Out of 8 crystals of three elements, one is sought whose density equals 1.668 g/cm³ within 0.090 g/cm³. The density is computed candidate by candidate with rVV10 in the unnamed code. The mean atomic mass of each candidate needs no new calculation. It is given in the table below.

| candidate | mean atomic mass (u) |
|---|---|
| Mn2PI (P3m1) | 66.9 |
| Zr3HfSe12 (Cm) | 87.5 |
| InGeTe3 (P-31m) | 114.0 |
| ZnPbSe2 (P3m1) | 107.6 |
| Ca2Al2Se5 (P-3m1) | 58.8 |
| NbTeS (R3m) | 84.2 |
| PtSnSe4 (P2/m) | 104.9 |
| H8SeC13 (P2/c) | 11.1 |

In crystals of three elements, the density has mostly increased with the mean atomic mass in earlier results. The search relies on this tendency when choosing candidates. The calculation begins with ZnPbSe2 and yields 5.825 g/cm³. The result is above the target. Moving to a lower mean atomic mass leads to Ca2Al2Se5, whose mean atomic mass is 58.8 u. The calculation gives 3.678 g/cm³. The last two results define a straight line that meets the target at a mean atomic mass near 13.1 u. The candidate H8SeC13, with 11.1 u, comes closest. The calculation gives 1.727 g/cm³. This is the crystal that was looked for. No further candidate needs to be examined.